## Finding the thickness of a film with (10-10) faces that gives CdO (wurtzite) a specified electron affinity

At which thickness of a film with (10-10) faces does the electron affinity of CdO (wurtzite) come to 5.500 eV, within 0.009 eV? Calculations with PBEsol, carried out in VASP, are used to answer this. Only the settings 6.3, 9.4, 12.6 and 15.7 Å are available for the runs.

At 12.6 Å, the first calculation yields 5.431 eV. The value is too low, but the direction in which to move is not yet known. A second run is therefore made at 9.4 Å, giving 5.340 eV. The result moved away from the target. The next run is therefore made at 15.7 Å, on the other side, and gives 5.502 eV. This is within the tolerance, and the search ends here.

A complete list of the runs, given in the order in which they were performed, is provided in the table below.

\begin{tabular}{lr}
\hline
thickness (Å) & electron affinity (eV) \\
\hline
12.6 & 5.431 \\
9.4 & 5.340 \\
15.7 & 5.502 \\
\hline
\end{tabular}